At which share of O replaced by S does Li4GeO4 (Cmcm) reach a mean nearest-neighbour distance of 2.001 Å, within 0.010 Å? This is determined by calculations with SevenNet-0+D3(BJ) in SevenNet. The permitted settings are 0, 12.5, 50 and 75 %. No other values can be requested.

The first run, at 75 %, gives 2.041 Å.

Result of the first run, at an extreme setting: too high. Settings on one side are therefore excluded, and 50 % is run next. It gives 2.002 Å. This value meets the target within the tolerance, and the search is finished after two runs.